Locating the target density of states near the Fermi level in a screen of crystals that contain nitrogen

We look for a crystal among 12 crystals that contain nitrogen with a density of states near the Fermi level of 0.28 states/eV per atom, to within 0.04 states/eV per atom. Each run covers one candidate, with rSCAN in VASP. Structures come from an earlier relaxation with LDA.

Each candidate's mean atomic mass is known beforehand:

\begin{tabular}{lrr}
\hline
candidate & structure & mean atomic mass (u) \\
\hline
Zr3HfC2N2 & Cm & 63.0 \\
HfCrW2N2 & P4mm & 104.4 \\
Ga4N & P-43m & 58.6 \\
MoN & NiAs type & 55.0 \\
TaNb2N3 & P-6m2 & 68.1 \\
Mn4N & P-43m & 46.8 \\
TaW2N3 & P-6m2 & 98.4 \\
ScMn2CrN & P4/mmm & 44.2 \\
TaRu2N3 & P-6m2 & 70.9 \\
Fe4N & P-43m & 47.5 \\
ZrHf2TiN4 & Cm & 69.0 \\
Mn2CrAlN & P4/mmm & 40.6 \\
\hline
\end{tabular}

Earlier results show that for crystals that contain nitrogen the mean atomic mass and the density of states near the Fermi level mostly move in opposite directions: a higher mean atomic mass, a lower density of states near the Fermi level. The choice follows this rule.

The first candidate is ScMn2CrN, with a density of states near the Fermi level of 0.60 states/eV per atom. This is too high, so next is a crystal with a higher mean atomic mass: Zr3HfC2N2, with 63.0 u. It gives 0.23 states/eV per atom. A straight line through the last two results meets the target at a mean atomic mass of about 60.5 u, so we calculate Ga4N, the nearest remaining at 58.6 u, and get 0.47 states/eV per atom. The search has ended without a match. The results so far and the search rule put the wanted mean atomic mass between 58.6 u and 63.0 u, but no untried candidate falls in that range. The closest result came from Zr3HfC2N2, with 0.23 states/eV per atom.